Solving for share of S replaced by Se: the volume per atom of CdS (zinc blende)

Which share of S replaced by Se yields a volume per atom of 26.5 Å³ (within 0.2 Å³) for CdS (zinc blende)? We answer with PBEsol calculations in VASP 6.6.1. Only 0, 25, 50, 75 and 100 % are available as settings for the runs.

We start at 100 % and obtain 28.2 Å³. We start at the end of the available settings, and the value comes out too high. The remaining settings all lie on one side, so we take 50 % next and find 26.5 Å³. That is close enough to the target 26.5 Å³, and the search ends. It takes two runs in total.